At what biaxial strain in the (0001) plane does the volume per atom of GaInSeS (R3m) reach 25.42 Å³, to within 0.05 Å³? We answer this with calculations using PBE+D3(BJ) in Quantum ESPRESSO. Runs are available only at -1.6, -0.8, 0, +0.8 and +1.6 %, and no intermediate settings may be used.

A first calculation at +1.6 % yields 25.69 Å³. At this stage the value is too high. It is known that stretching a crystal usually gives it more volume, and so the setting 0 % should bring the value closer to the target. The run gives 25.19 Å³. If the last two results are joined by a straight line, the target falls at about +0.74 %. We calculate at +0.8 %, the available setting nearest to it, and get 25.44 Å³. The result is within the tolerance of the target, so we stop here, having made three runs.